Screening of crystals that contain arsenic for minimum direct gap

The task is to identify which of 8 crystals that contain arsenic has a minimum direct gap of 2.27 eV, within 0.07 eV. The minimum direct gap is calculated for one candidate at a time with vdW-DF2 in SIESTA. Prior to these calculations, all structures were relaxed with PBE. Each candidate is listed below together with its known mean atomic mass.

\begin{tabular}{lr}
\hline
candidate & mean atomic mass (u) \\
\hline
Zn3As2O8 (C2/c) & 36.46 \\
Al2GaBAs4 (Pm) & 54.27 \\
Al5As3P2 (R3m) & 42.16 \\
Al3GaSbAs2P (Amm2) & 56.66 \\
ZnAs (Pbca) & 70.15 \\
Al3InSbAs2P (Amm2) & 62.29 \\
Al3BSbAs2P (Amm2) & 49.29 \\
Ga5As2P3 (R3m) & 59.14 \\
\hline
\end{tabular}

Within crystals that contain arsenic, earlier results show a smaller minimum direct gap for most of those with a higher mean atomic mass. This serves as a guide in choosing among the candidates.

For Al3BSbAs2P, the first candidate, the calculated minimum direct gap is 1.19 eV. With the result too low, a candidate with a lower mean atomic mass is selected, namely Zn3As2O8 at 36.46 u. It yields 2.25 eV. The search is therefore complete, with this crystal as the result after two runs.